Locating a target band gap among crystals that contain silver

One at a time, candidates from 9 crystals that contain silver are calculated with HSE06@PBE in GPAW 26.7.0 until one shows a band gap of 1.5 eV, within 0.1 eV. The structures entering these calculations are those obtained earlier by relaxation with PBE.

The mean atomic mass of each candidate is already known and is listed below.

| candidate | mean atomic mass (u) |
|---|---|
| RbAgGeF6 (P3m1) | 42.22 |
| TlAgTe (Pnma) | 146.62 |
| Ag2BrCl (R-3m) | 82.77 |
| In2Ag4BrCl5 (P3m1) | 76.52 |
| AlAgMo2O8 (P2) | 37.90 |
| Ag3IBr2 (P-3m1) | 101.72 |
| Cs4LiAgBi2 (Amm2) | 133.05 |
| LiTaNbAgO6 (R3) | 48.47 |
| Ag2S (Cmcm) | 82.60 |

Earlier results for crystals that contain silver show that those with a higher mean atomic mass mostly have a smaller band gap. This relation guides the choice among the candidates. For AlAgMo2O8, the first candidate, the calculated band gap is 2.7 eV. Too high a result calls for a higher mean atomic mass. The choice falls on Ag2S, whose mean atomic mass is 82.60 u, and it gives 1.5 eV. This crystal meets the target, and the search ends after two runs.